# Choice of strain along [0001] under uniaxial stress to reach a specified minimum direct gap for Zn2TeS (R3m)

Using GPAW with r2SCAN, a series of runs is made to locate the strain along [0001] under uniaxial stress at which the minimum direct gap of Zn2TeS (R3m) matches 0.70 eV to within 0.01 eV. It should be borne in mind that the workflow permits runs at 0, +0.75, +1.5 and +2.25 % alone.

Starting at 0 % yields 0.82 eV. The first run was made at one end of the range of settings, and its value came out too high. Only settings on one side of it therefore remain, so +1.5 % was run next, giving 0.75 eV. Fitting a straight line to the last two results puts the target at roughly +2.57 %. The closest setting that can be used is +2.25 %, and it gives 0.71 eV. This is within tolerance of the target, so the search ends here.